This entry follows a search through 11 crystals of three elements for an entropy at 298 K of 39.50 J/(K·mol of atoms), within 1.00 J/(K·mol of atoms). Each candidate is calculated in turn with PBEsol, using Quantum ESPRESSO.

The table below gives the known mean atomic mass of each candidate.

| candidate | structure | mean atomic mass (u) |
|---|---|---|
| AlCuIr2 | P4/mmm | 119 |
| Sr3SbN | Pm-3m | 80 |
| CsAu3Se2 | P-3m1 | 147 |
| WSiGe | I4mm | 95 |
| Ti2TaB6 | R-3m | 38 |
| ScAlCu2 | Heusler | 50 |
| TiMo2B6 | R-3m | 34 |
| ScZrN2 | P4/mmm | 41 |
| KYTe2 | R-3m | 96 |
| ZrNb3C4 | Pm-3m | 52 |
| ScAl3N4 | Pm-3m | 23 |

In earlier results for crystals of three elements, the ones with a higher mean atomic mass have mostly had a higher entropy at 298 K too. We use this to pick the next candidate.

The first candidate is TiMo2B6, with an entropy at 298 K of 13.71 J/(K·mol of atoms). That is too low, so next comes a crystal with a higher mean atomic mass: KYTe2, at 96 u. It gives 43.87 J/(K·mol of atoms). A linear estimate from the last two results points to a mean atomic mass of about 87 u. The closest remaining candidate is Sr3SbN, at 80 u, and it gives 39.16 J/(K·mol of atoms). So this is the crystal we were looking for.